Using CP2K with PBE, we search for the strain along [110] under uniaxial stress at which the band gap of SrC2 (I4/mmm) equals 1.618 eV within 0.006 eV. The set of available settings is limited to -2, -1, 0, +1 and +2 %.

At 0 %, the first calculation gives 1.651 eV.

This is too high. With only one run it is not clear which way to go, so a second run is made at −2 %. It gives 1.587 eV.

A linear estimate from the last two runs puts the target at about −1.0 %. The nearest setting we can use is −1 %, giving 1.619 eV.

The target of 1.618 eV is met within the tolerance, and the search ends here.